Target: volume per atom of MgSnPb3S5 (I4mm) equal to 24.1 Å³ (tolerance 0.1 Å³). Varied: biaxial strain in the (100) plane. Method: LDA, CP2K 2026.2. The data set contains runs at 0, +1, +2 and +3 % and at no other settings.

A first calculation at 0 % gives 23.1 Å³. The current value is too low. Since stretching a crystal usually gives it more volume, the next setting is +1 %, which gives 23.4 Å³. Fitting a straight line to the last two results puts the target near +3.3 %. The run at +3 %, the closest available setting, gives 24.1 Å³. That lies within the tolerance, so no further runs are made.